Searching among crystals of three elements for a wanted bulk modulus

We want to find, among 9 crystals of three elements, a crystal with a bulk modulus of 43 GPa, allowing 5 GPa either way. The bulk modulus is calculated for one candidate after another with LDA in SIESTA 5.4.2.

Here is the volume per atom for each candidate, as found in earlier calculations.

| candidate | structure | volume per atom (Å³) |
|---|---|---|
| LiBiO3 | R3c | 11.44 |
| BaNa2S2 | P-3m1 | 25.60 |
| GePbC2 | P-4m2 | 14.74 |
| Zn2HgS3 | R3m | 20.94 |
| AlBN2 | P3m1 | 8.02 |
| AlGaSe3 | R32 | 20.57 |
| SrGeS3 | cubic perovskite | 21.49 |
| MgCdSe2 | P-4m2 | 26.67 |
| Mg3NiO4 | Pm-3m | 8.85 |

Earlier results for crystals of three elements show that those with a larger volume per atom mostly have a lower bulk modulus. We can use this to guide our choice. We start with Zn2HgS3. The calculation gives 74 GPa. The result is above the target. Following the rule of thumb, we move to a larger volume per atom and choose SrGeS3 (21.49 Å³), which gives 71 GPa. Too high. The next candidate should have a larger volume per atom, so we take BaNa2S2, at 25.60 Å³, and get 42 GPa. This lies within the tolerance, so the search ends with this crystal.